The question is which of 12 crystals that contain calcium has an effective electron mass of 0.31 mₑ, within 0.06 mₑ. I calculate the effective electron mass for one candidate at a time with PBE in CP2K. The crystal structures were relaxed beforehand with PBEsol.

The table below lists the band gap of each candidate, taken from earlier calculations.

| candidate | structure | band gap (eV) |
|---|---|---|
| SrCaSn2O6 | I-42m | 1.968 |
| Ca6ZrO8 | Fm-3m | 4.009 |
| CaZnCd2O4 | P3m1 | 0.504 |
| CaAlInO4 | R3m | 2.226 |
| CaScPbBiO6 | F-43m | 2.005 |
| Ca3GeSe4 | Pm-3m | 0.763 |
| Ca2TaBiO6 | Pmm2 | 1.496 |
| CaHf2PbO6 | Amm2 | 3.230 |
| CaZr2PbO6 | P4mm | 2.914 |
| CaPdF4 | I4/mcm | 0.905 |
| CaLi2Ta2O7 | I4/mmm | 2.188 |
| CaInTlN2 | Cm | 0.305 |

In earlier results for crystals that contain calcium, the ones with a larger band gap have mostly shown a larger effective electron mass. This guides which candidate I try next.

For the first candidate, Ca6ZrO8, the result is 0.69 mₑ.

Too high. The next candidate has a smaller band gap: CaHf2PbO6 (3.230 eV). The result is 0.72 mₑ.

For CaHf2PbO6, the value went the wrong way, contrary to the rule of thumb, so the band gap does not decide everything. I go on. Since the result exceeds the target, I choose CaAlInO4, with a smaller band gap of 2.226 eV. It yields 0.33 mₑ.

That matches the target of 0.31 mₑ within the tolerance, and I stop after three runs.